# A crystal with a chosen band gap among crystals with the wurtzite structure

Task: among 13 crystals with the wurtzite structure, find one with a band gap of 3.197 eV, within 0.100 eV. Method: HSE06. Program: VASP. One candidate per run.

Table: volume per atom for each candidate, from earlier calculations.

| candidate | volume per atom (Å³) |
|---|---|
| CdSe | 29.035 |
| GaSb | 28.881 |
| BeO | 6.824 |
| ZnTe | 28.986 |
| HgSe | 29.605 |
| CdTe | 35.347 |
| CdS | 25.561 |
| HgTe | 35.442 |
| HgS | 26.087 |
| SiGe | 21.311 |
| SiC | 10.267 |
| MgTe | 33.684 |
| GaN | 11.375 |

Earlier results for crystals with the wurtzite structure show a trend. Those with a larger volume per atom mostly have a smaller band gap. This guides the choice of candidates.

First candidate: HgSe. Its band gap comes out at 0.000 eV. The last result is too low, so the search moves to a smaller volume per atom. SiGe (21.311 Å³) gives 0.993 eV. Below the target. Next candidate: GaN, with a smaller volume per atom of 11.375 Å³. Result: 3.247 eV. This crystal is the one sought. The search ends.